Goal: a density of 5.03 g/cm³ for Ga4Se3S (P3m1), within 0.02 g/cm³, by tuning the biaxial strain in the (0001) plane. Calculations: PBE+D3(BJ) in VASP. My runs have to be done at one of -3.6, -2.4, -1.2 and 0 %.

First setting tried: 0 %. Result: 4.80 g/cm³.

The current value is too low, and stretching a crystal usually lowers its density. That points me to −1.2 %, which came out at 4.89 g/cm³.

A straight line through the last two runs reaches the target at about −3.1 %. The nearest setting available is −3.6 %, which gives 5.06 g/cm³.

Target bracketed by −3.6 % and −1.2 %. Next run at −2.4 %, in between: 4.97 g/cm³.

End of search, no setting found. The results for the neighbouring settings −3.6 % and −2.4 % bracket 5.03 g/cm³, yet both miss the tolerance. Best is −3.6 %, giving 5.06 g/cm³. By linear interpolation the target would sit near −3.2 %.